Which of 9 crystals of space group Pmm2 that contain phosphorus has a density of 4.95 g/cm³, within 0.20 g/cm³? The density is calculated with PBEsol in VASP, one candidate at a time.

Below, the candidates are listed with their known mean atomic masses.

| candidate | mean atomic mass (u) |
|---|---|
| RbTiCuPN | 48.37 |
| In2Sb2As3P | 91.11 |
| AlIn5P6 | 65.58 |
| Al6As4PN | 42.21 |
| Ga2InSbAsP | 80.32 |
| Ca3AsP | 45.23 |
| CoNiAsP | 55.88 |
| Co2Ni2As3P | 61.37 |
| TaRuP2 | 85.99 |

Among crystals of space group Pmm2 that contain phosphorus, a higher mean atomic mass has mostly gone with a higher density in earlier results. The search uses this to pick candidates. We start with Co2Ni2As3P. Its density comes out as 7.76 g/cm³. The result is too high. We move to a crystal with a lower mean atomic mass, Al6As4PN (42.21 u), which gives 3.52 g/cm³. From the last two results, a straight line meets the target at a mean atomic mass of roughly 48.67 u. Among those left, RbTiCuPN is nearest with 48.37 u, and its result is 4.02 g/cm³. Through the last two results a straight line suggests a mean atomic mass near 59.83 u. CoNiAsP, at 55.88 u, is the nearest of the remaining candidates and gives 7.31 g/cm³. No crystal was found. Over four runs, the results narrowed the expected mean atomic mass to the range from 48.37 u to 55.88 u, and the rule used for the search points to the same range. None of the remaining candidates has a mean atomic mass there. RbTiCuPN came closest, with 4.02 g/cm³.